Using PBE+D3(BJ) in VASP 6.6.1, I searched for the biaxial strain in the (001) plane at which PdPbBi (I4mm) has a Fermi velocity of 8.695 ×10⁵ m/s, to within 0.010 ×10⁵ m/s. The available runs cover 0, +0.5, +1 and +1.5 % and nothing in between.

The first run, at 0 %, gives 8.747 ×10⁵ m/s. My first run used a setting at one end of the available range, and the value came out too high. That left only the settings on one side. I ran +1 % next, and it gave 8.622 ×10⁵ m/s.

By a linear estimate from the last two runs, the target lies near +0.42 %. I run the closest available setting, +0.5 %, and get 8.690 ×10⁵ m/s. This lies close enough to the target of 8.695 ×10⁵ m/s, and I stopped after three runs.